Dependence of the lattice parameter a of CdTiO3 (R-3) on pressure

The pressure required for the lattice parameter a of CdTiO3 (R-3) to reach 5.234 Å, within a tolerance of 0.003 Å, is located by a series of PBEsol runs in VASP 6.6.1. The search was confined to the discrete settings 0, 2, 4, 6 and 8 GPa.

An initial run at 8 GPa yields 5.189 Å.

The current value was too low. Given that pressure usually shortens the lattice parameters, a run at 4 GPa was carried out, and 5.214 Å was found.

A straight line through the last two runs reaches the target at about 0.8 GPa. The nearest available setting, 0 GPa, gives 5.242 Å.

From a straight line through the two most recent results, the target is expected at about 1.1 GPa. At 2 GPa, the nearest available setting, 5.227 Å is obtained.

No setting meets the tolerance. The neighbouring settings 0 GPa and 2 GPa give results either side of the target of 5.234 Å, but neither lies close enough. The nearer is 2 GPa, with 5.227 Å, and a straight line between the two results reaches 5.234 Å at about 1.1 GPa.